This search covers 11 crystals of space group Amm2 that contain oxygen. The target is a maximum zone-centre phonon frequency without LO shift of 888 cm⁻¹, with a tolerance of 10 cm⁻¹, and I calculate the candidates singly with PET-OMat-S in UPET 0.3.1.

Before choosing, I collected the mean nearest-neighbour distance of each candidate from earlier calculations, as shown in the following table.

\begin{tabular}{lr}
\hline
candidate & mean nearest-neighbour distance (Å) \\
\hline
Hf2NbGeO8 & 2.008 \\
MgCu3O4 & 1.936 \\
HfCo2WO8 & 1.841 \\
Hf3WO8 & 2.103 \\
Hf2NbSnO8 & 2.052 \\
KHf2AsO6 & 2.060 \\
RuWO5 & 1.903 \\
Ta3VO10 & 1.847 \\
TiWO5 & 1.910 \\
YVPb2O6 & 2.006 \\
NbFePb2O6 & 2.053 \\
\hline
\end{tabular}

Earlier results for crystals of space group Amm2 that contain oxygen indicate that the maximum zone-centre phonon frequency without LO shift tends to be lower when the mean nearest-neighbour distance is larger, so I chose candidates with this in mind. I started with MgCu3O4. Its maximum zone-centre phonon frequency without LO shift comes out as 597 cm⁻¹. The value is below the target. I therefore chose Ta3VO10, with its smaller mean nearest-neighbour distance of 1.847 Å, and got 1004 cm⁻¹. From a linear estimate over the last two runs, the mean nearest-neighbour distance should be about 1.872 Å. The closest remaining candidate is RuWO5 at 1.903 Å, which gives 891 cm⁻¹. With this result, I have found the crystal I was looking for, after three runs.